We search 9 crystals that contain sulfur for a minimum direct gap of 0.30 eV, within 0.06 eV, with one PBEsol calculation in VASP per candidate.

The table lists the formation energy of each candidate from previous calculations.

| candidate | structure | formation energy (eV/atom) |
|---|---|---|
| Cd4HgS5 | Imm2 | -0.529 |
| Ag2HgSiTe3S | Cm | -0.126 |
| AlTlAg2S4 | I-4 | -0.448 |
| BaZrS3 | P3m1 | -1.639 |
| Ge3TeSeS | P3m1 | -0.185 |
| Li4H4SeSO10 | P1 | -1.571 |
| GeS2 | P3_221 | -0.258 |
| ScTi2TlS6 | Pmm2 | -1.190 |
| NaInTeS | I2_12_12_1 | -0.679 |

For crystals that contain sulfur, earlier results indicate that the minimum direct gap is mostly smaller where the formation energy is higher. This guides the choice.

First, AlTlAg2S4 is calculated, giving 0.44 eV.

Since the result is too high, we turn to a higher formation energy and take GeS2 (-0.258 eV/atom). It gives 1.82 eV.

The result for GeS2 moved away from the target, against the rule of thumb, so the formation energy is not all that counts. The search continues. Being too high, the result calls for a higher formation energy. Ag2HgSiTe3S, with -0.126 eV/atom, gives 0.31 eV.

The search therefore ends here, with this crystal as the one sought.